This part concerns ScNi5 (P6/mmm). Using SevenNet-0 calculations in SevenNet, I search for the biaxial strain in the (10-10) plane at which its volume per atom is 12.6 Å³, give or take 0.1 Å³. I have set up calculations at -1.2, 0, +1.2 and +2.4 % only. Settings between these values are not possible.

I started at +1.2 %, which gives 13.0 Å³. The value so far was too high. Since stretching a crystal usually gives it more volume, I moved to -1.2 %, on the side this points to, and obtained 12.6 Å³. Since this is within the tolerance, no further runs were needed.